### Target electron affinity of ZnTe (zinc blende): scan in thickness of a film with (110) faces

Calculations with VASP at the optB86b-vdW level are used to find the thickness of a film with (110) faces at which ZnTe (zinc blende) has an electron affinity of 3.730 eV ± 0.030 eV. Structure relaxation was carried out with r2SCAN prior to the calculations reported here. No runs are provided outside the set 4.3, 8.6, 12.8 and 17.1 Å.

The search starts at 17.1 Å, which gives 3.814 eV. Result of the first run, at an extreme setting: too high. Settings on one side are therefore excluded, and 12.8 Å is run next. It gives 3.726 eV. This value meets the target within the tolerance, and the search is finished after two runs.